**Target density for LuSc2AlO6 (P-6m2): search over pressure**

Task: find the pressure at which the density of LuSc2AlO6 (P-6m2) reaches 5.48 g/cm³, within 0.01 g/cm³. Each run calculates the density with PBEsol in the unnamed plane-wave code. Each run must use one of the following settings: 0, 1.5, 3 and 6 GPa.

A first run at 0 GPa yields 5.44 g/cm³. So far the value is too low. Given that pressure raises the density, 3 GPa is run next and produces 5.53 g/cm³.

The last two runs give a linear estimate of about 1.3 GPa, so the next run is at 1.5 GPa, the nearest available setting. It gives 5.49 g/cm³. The result lies within the tolerance of the target, and the search stops after three runs.